Exercise: choosing from crystals that contain gallium by refractive index

The target was a refractive index of 3.052, with a tolerance of 0.050, and the candidates were 9 crystals that contain gallium. Each run used r2SCAN in the unnamed code and covered a single candidate.

Before the search, we gathered the minimum direct gap of each candidate from earlier calculations:

```
candidate   structure  minimum direct gap (eV)
ScZnGaO4          R3m                    2.938
GaP          wurtzite                    1.740
ZnAlGaO4          R3m                    2.525
InGaZnO4          R3m                    1.766
Ga2AsP             Cm                    1.603
GaN          wurtzite                    2.351
Ga4AsP3           R3m                    1.670
Sc2AlGaN4         I-4                    3.327
Li3AlGa2O6         Cm                    1.768
```

For crystals that contain gallium, earlier results indicated that a larger minimum direct gap mostly went with a lower refractive index. We used this to choose among the candidates.

We began with ZnAlGaO4 and obtained 1.902. The value lay below the target, so the search moved to a smaller minimum direct gap. For Ga2AsP, with 1.603 eV, the calculation gave 3.218. According to a straight line through the two latest points, the target corresponded to a minimum direct gap near 1.719 eV. We chose GaP, whose minimum direct gap of 1.740 eV came closest, and obtained 3.031. The result was within the tolerance of the target, which identified this crystal as the one sought.